The task is to find, among 9 crystals that contain tin, one with a band gap of 4.24 eV within 0.10 eV. Candidates are calculated one after another using G0W0@LDA in ABINIT. Before these calculations, all structures were relaxed using PBEsol. Each candidate is listed below together with its mean atomic mass, which is known in advance.

```
candidate,mean atomic mass (u)
TiSnO4 (Cmmm),38.4
ZrSnO4 (Cmmm),45.7
SrSnO3 (cubic perovskite),50.9
HfSnO4 (P-4m2),60.2
SnPbO3 (P4mm),74.8
HfSnO4 (Cmmm),60.2
SrGaSnH (P3m1),69.3
CsSnCl3 (cubic perovskite),71.6
SnSiO4 (Cmmm),35.1
```

In earlier results for crystals that contain tin, crystals with a higher mean atomic mass have usually had a smaller band gap. The search makes use of this trend.

1. We start with CsSnCl3. Its band gap is calculated to be 1.61 eV.
2. This is too low, so the next candidate should have a lower mean atomic mass: TiSnO4, with 38.4 u. It gives 3.37 eV.
3. Since the value is too low, we try SnSiO4, whose mean atomic mass is lower at 35.1 u. The result is 4.27 eV.

As this falls within the tolerance, the search ends with this crystal, after three runs in total.